Searching among crystals of space group R-3m for a crystal with a set mean nearest-neighbour distance

I search 11 crystals of space group R-3m for a mean nearest-neighbour distance of 2.21 Å, within 0.02 Å, calculating each candidate in turn with MACE-MPA-0 in MACE 0.3.16.

The mean atomic mass of all candidates is known beforehand. It is given in the following table.

```
candidate    mean atomic mass (u)
Mg2ZnCdSe4                  67.79
Al2Cu3Rh3                   69.17
BaGeO3                      51.59
Zr3C2                       59.54
Al2Ga3Co5                   55.78
Lu2BiAs                    158.46
Zr2Hf2NbO10                 52.82
WMo                        139.90
B6P                         13.69
ScAl2InN4                   33.72
AlCuS2                      38.66
```

Earlier results for crystals of space group R-3m show that those with a higher mean atomic mass mostly have a larger mean nearest-neighbour distance. I use this to choose the next candidate.

First I calculate Al2Ga3Co5 and get 2.47 Å. The result is above the target. Next is B6P, with a lower mean atomic mass of 13.69 u, which gives 1.79 Å. From the last two results, a linear estimate puts the target at a mean atomic mass of about 39.69 u. Among the remaining crystals, AlCuS2 is closest with 38.66 u. It gives 2.21 Å. That matches the target of 2.21 Å within the tolerance, and I stop after three runs.